### Determination of the pressure at which AlCuAg2 (P4/mmm) attains a specified volume per atom

Calculations with PBEsol in SIESTA are used to establish the pressure that gives AlCuAg2 (P4/mmm) a volume per atom of 14.2 Å³, to within 0.1 Å³. Runs are limited to the following settings: 0, 4, 8 and 16 GPa.

The search is begun at 0 GPa, where 14.9 Å³ is found. So far the value is too high. It is known that pressure lowers the volume per atom, and the search is therefore moved to 4 GPa, where 14.5 Å³ results. On a straight line through the last two results the target lies near 7.0 GPa. This is approximated by 8 GPa, which gives 14.2 Å³. The target of 14.2 Å³ is thus reached within the tolerance, and the search ends here.